### Choosing the biaxial strain in the (001) plane for Al4As3P (Amm2) to reach a set minimum direct gap

The target is a minimum direct gap of 1.06 eV for Al4As3P (Amm2), to within 0.01 eV. Runs with PBEsol in VASP 6.6.1 at different values of the biaxial strain in the (001) plane are used to locate it. Only the settings 0, +0.75, +1.5 and +2.25 % were available for the runs.

We begin at +1.5 %, which yields 1.14 eV. That result is too high. To see which direction lowers it, a second run is made at 0 %, giving 1.29 eV. Based on a linear estimate through the last two runs, the target should lie at about +2.30 %. At +2.25 %, the nearest available setting, the result is 1.06 eV. Since this matches the target of 1.06 eV within the tolerance, no further runs are needed.